Question: at which pressure does the lattice parameter b of Ga2S3 (Imm2) reach 10.8792 Å, within 0.0200 Å? We answer this with LDA calculations in VASP 6.6.1. Runs are only possible at 0, 2, 4 and 6 GPa.

Starting point: 6 GPa. This gives 10.5167 Å. So far the result is too low. From physics, pressure usually shortens the lattice parameters. The next setting is chosen on the side this points to. 2 GPa gives 10.7284 Å. A straight line through the last two points hits the target near -0.8 GPa. Running at 0 GPa, the closest setting, gives 10.8718 Å. The result falls within the tolerance. The search is done, with three runs in total.

The runs above are summed up in the next table. Rows follow the order of the runs.

```
pressure (GPa)    b (Å)
6               10.5167
2               10.7284
0               10.8718
```